## The band gap across crystals that contain oxygen and the choice of a candidate

Which of 9 crystals that contain oxygen has a band gap of 2.67 eV, to within 0.10 eV? To answer this, the band gap is calculated candidate by candidate with TPSS, using VASP. All calculations start from crystal structures that had been relaxed beforehand with r2SCAN.

Already available for every candidate is the mean atomic mass, listed in the following table.

| candidate | structure | mean atomic mass (u) |
|---|---|---|
| GeO2 | rutile | 34.9 |
| KLaSn2O6 | I-42m | 51.1 |
| AuO2 | Fd-3m | 76.3 |
| Hf3VO8 | P-4m2 | 59.5 |
| MgZn2O3 | I4/mmm | 33.8 |
| AuO2 | fluorite | 76.3 |
| Li2ZrSO6 | R3 | 23.3 |
| TeO3 | R-3c | 43.9 |
| Sr2Ti2As2OF2 | I4/mmm | 52.8 |

In earlier results for crystals that contain oxygen, those with a higher mean atomic mass have mostly shown a smaller band gap, and the selection of candidates relies on this.

The first candidate is Hf3VO8, for which the band gap comes out as 0.00 eV. To raise the value toward the target, a crystal with a lower mean atomic mass is chosen next: Li2ZrSO6, at 23.3 u, which gives 3.12 eV. From the last two results on a straight line, the target lies at about 28.5 u in mean atomic mass. The run on MgZn2O3 (33.8 u) gives 1.62 eV. In total, three runs were carried out, and the search ends without locating the wanted crystal. From the trend in the results and the guiding rule, its mean atomic mass ought to lie between 23.3 u and 33.8 u, but the remaining candidates all fall outside this window. The nearest value found belongs to Li2ZrSO6 and amounts to 3.12 eV.